Which strain along [001] under uniaxial stress brings the volume per atom of NbTe4 (P4/mcc) to 28.618 Å³, within 0.020 Å³, was established by successive TM calculations with VASP. Only the settings 0, +0.75, +1.5 and +2.25 % can be examined, as the runs are restricted to these values.

The search begins at +0.75 %, where the value is 28.752 Å³.

It is known that stretching a crystal usually gives it more volume. As the result so far was too high, the search continued with 0 %, yielding 28.631 Å³. The target is thus reached at 0 %, where the calculation gives 28.631 Å³.